Adjusting biaxial strain in the (10-10) plane to reach a set mean nearest-neighbour distance in BaO (NiAs type)

This search looked for the biaxial strain in the (10-10) plane that brought the mean nearest-neighbour distance of BaO (NiAs type) to 2.7384 Å, with a tolerance of 0.0020 Å, using rigid-ion Morse in LAMMPS. The set of settings at which runs could be made was restricted to -3, -2, -1 and 0 %.

A first calculation was made at 0 %. The result was 2.7596 Å. The run left the value too high. As stretching a crystal usually moves its atoms apart, the setting was moved to -1 %, and the result was 2.7485 Å. The last two runs, joined by a straight line, pointed to about -1.9 %. At -2 %, the closest available setting, the result was 2.7378 Å. The result lay close enough to the target of 2.7384 Å, so the search stopped here.